### Which pressure gives CuIrWMo (Pmm2) the wanted Fermi velocity

This search looks for the pressure that gives CuIrWMo (Pmm2) a Fermi velocity of 4.04 ×10⁵ m/s, within 0.01 ×10⁵ m/s. Each run is a calculation with PBEsol in FLEUR MaX-R8.1. The atomic positions and cells come from an earlier relaxation with r2SCAN. The calculations could be run only at 0, 5, 10 and 20 GPa.

The search begins at 10 GPa, which gives 4.16 ×10⁵ m/s.

The value is too high. One run cannot tell us the direction, so we try 0 GPa next. The result is 4.04 ×10⁵ m/s. That is within the tolerance, so the search ends here.